### Finding the biaxial strain in the (0001) plane at which BN (P6_3/mmc) attains a chosen volume per atom

At what biaxial strain in the (0001) plane does BN (P6_3/mmc) reach a volume per atom of 9.086 Å³, within 0.020 Å³? I addressed this with a series of GFN1-xTB calculations in tblite. Calculations can be carried out only at the following settings: -0.75, 0, +0.75 and +1.5 %.

I started the search at 0 %, which gave 9.190 Å³. Given that stretching a crystal usually gives it more volume, and that the value so far was too high, the appropriate next setting was −0.75 %. At this setting I found 9.072 Å³. With this value inside the tolerance, I stopped the search after two runs in total. If I interpolate between the runs, I obtain about −0.661 % as the setting giving exactly 9.086 Å³.